In this part we want to find the pressure at which the lattice parameter c of In4SbAsP2 (P-4m2) reaches 11.80 Å, within 0.02 Å. To answer this we ran calculations with PBE+D4 in CP2K 2026.2. The runs were limited to 0, 2, 4, 6 and 8 GPa, so no other settings were available to us.

The run at 4 GPa comes out at 11.97 Å. Since pressure usually shortens the lattice parameters and our value was too high, it made sense to try 8 GPa next. That run gave 11.76 Å. The target falls between what we got at 4 GPa and at 8 GPa. We therefore ran 6 GPa, between the two, and got 11.86 Å. Neither 6 GPa nor 8 GPa gets within the tolerance of the target, even though 11.80 Å lies between their results and no setting lies between them. The best we have is 8 GPa at 11.76 Å. Interpolating linearly gives an estimate of about 7.2 GPa.